## Control of the volume per atom of Li6NbAsO8 (P2) by strain along [010] under uniaxial stress

At which strain along [010] under uniaxial stress does the volume per atom of Li6NbAsO8 (P2) reach 9.017 Å³, within 0.007 Å³? We answer this with PBEsol calculations in VASP. Calculations are available only at 0, +1, +2 and +3 %.

We begin at 0 % and obtain 8.875 Å³. The value is too low. Since stretching a crystal usually gives it more volume, the next setting is +1 %, which gives 8.920 Å³. Linear estimation puts the target at about +3.2 %. The nearest setting available is +3 %, giving 9.016 Å³. With this result within tolerance, the search for 9.017 Å³ ends.